# Sheets that contain tantalum screened for a target work function

From a set of 12 sheets that contain tantalum, a crystal with a work function of 5.95 eV (tolerance 0.04 eV) is sought. The calculations are carried out with PBE in Quantum ESPRESSO 7.5, for one candidate at a time.

Previous calculations give the following values of the mean nearest-neighbour distance for the candidates.

| candidate | mean nearest-neighbour distance (Å) |
|---|---|
| TaMoTe4 | 2.761 |
| Ta3Se2S4 | 2.507 |
| TaWS4 | 2.436 |
| Hf2TaNbSe8 | 2.631 |
| TaNbTe2Se2 | 2.678 |
| TaNbSe2O2 | 2.266 |
| HfTaSe4 | 2.630 |
| TaW3S8 | 2.427 |
| TaSe2 | 2.614 |
| Ta2GeO2 | 2.077 |
| Ta3Se5S | 2.552 |
| ScTaTe2Se2 | 2.696 |

The search is guided by earlier results for sheets that contain tantalum: in these, a larger mean nearest-neighbour distance is mostly accompanied by a smaller work function. For the first candidate, Ta3Se2S4, the calculation yields 5.70 eV. Too low. The search turns to TaW3S8, whose mean nearest-neighbour distance of 2.427 Å is smaller, and finds 5.74 eV. This lies below the target. With its smaller mean nearest-neighbour distance of 2.266 Å, TaNbSe2O2 is calculated next and gives 5.96 eV. With this result inside the tolerance, the crystal sought has been found after three runs.